Here the share of Hf replaced by Si serves as the setting to be tuned. The goal is a lattice parameter a of 4.195 Å for HfO2 (rutile), within 0.030 Å, as calculated with PBEsol in the unnamed code. The calculations are available only at the following settings: 0, 25, 50, 75 and 100 %.

Starting at 75 %, the calculation returns 4.372 Å.

The result lies above the target. To find the direction, a second run follows at 100 %, giving 4.195 Å.

This result lies within the tolerance, so the search ends here.